Search among crystals of space group R3m that contain selenium for a wanted maximum zone-centre phonon frequency without LO shift

Calculations with PBE in the unnamed code were run one candidate at a time to find which of 13 crystals of space group R3m that contain selenium had a maximum zone-centre phonon frequency without LO shift of 174.59 cm⁻¹, within 8.00 cm⁻¹. The known mean atomic mass of each candidate is given below.

| candidate | mean atomic mass (u) |
|---|---|
| Hf4SeS7 | 85 |
| Zn2Cd2Te3Se | 102 |
| TaAu3Se3S | 130 |
| ZnPbTeSe | 120 |
| SnPbSeS | 109 |
| Ti4SeS7 | 41 |
| Hg5Te3Se2 | 154 |
| Ca2Zn3Te3Se2 | 82 |
| Zn2SeS | 60 |
| Mg2Zn3Te3Se2 | 79 |
| Zr4SeS7 | 56 |
| ZnPbSeS | 96 |
| TiZnSeC | 51 |

Earlier results for crystals of space group R3m that contain selenium showed that those with a higher mean atomic mass mostly had a lower maximum zone-centre phonon frequency without LO shift, and this guided the choice of candidates.

First, Zr4SeS7 was calculated, giving a maximum zone-centre phonon frequency without LO shift of 315.18 cm⁻¹.

With the result too high, we chose Hf4SeS7, whose mean atomic mass of 85 u was higher. Its calculation gave 319.51 cm⁻¹.

Against expectation from the rule of thumb, the value for Hf4SeS7 moved away from the target, so other factors besides mean atomic mass played a part. The search was continued. Because the last result was too high, ZnPbTeSe, with a higher mean atomic mass of 120 u, was calculated next and gave 175.69 cm⁻¹.

With this result close enough to 174.59 cm⁻¹, the search among the crystals was complete.